Which of 10 point defects in crystals that contain tellurium has a maximum gap near the Fermi level of 1.47 eV, within 0.03 eV? The maximum gap near the Fermi level is calculated for one candidate at a time, with LDA in the unnamed plane-wave code. Earlier calculations provide the distance to the site's neighbours of all candidates. They are collected in the table below.

| candidate | crystal structure | defect | mean distance to neighbours (Å) |
|---|---|---|---|
| TaAu3Te2S2 | Cmm2 | Mo-doped, −0.8% biaxial strain in the (010) plane, cell of 32 atoms | 2.281 |
| Be2Cd2HgTe5 | R3m | Cl-doped, cell of 30 atoms | 2.790 |
| Zn3BeCd4Te8 | Pm | Al-doped, cell of 32 atoms | 2.664 |
| Mg2ZnCd2HgTe6 | C2 | Bi-doped, cell of 36 atoms | 3.005 |
| PbTe | rock salt | Bi-doped, cell of 32 atoms | 3.160 |
| GeSnSb4Te8 | – | 25% Pb, sheet | 3.153 |
| GaTeCl | – | Si-doped, sheet, cell of 36 atoms | 2.099 |
| Mg5CdTe6 | C2 | Sb-doped, cell of 36 atoms | 3.013 |
| BiSbTeSe2 | – | Pb-doped, sheet, cell of 35 atoms | 3.060 |
| Al2GaInTeSe3 | – | Pb-doped, sheet, cell of 32 atoms | 2.782 |

The search was guided by earlier results for point defects in crystals that contain tellurium. In these, the maximum gap near the Fermi level is mostly smaller where the distance to the site's neighbours is larger. The first candidate is Pb-doped BiSbTeSe2. Its maximum gap near the Fermi level is 0.76 eV. This falls short of the target. Si-doped GaTeCl is chosen next, since its distance to the site's neighbours of 2.099 Å is smaller. The result is 1.48 eV. This is the crystal that was looked for. No further crystals were checked.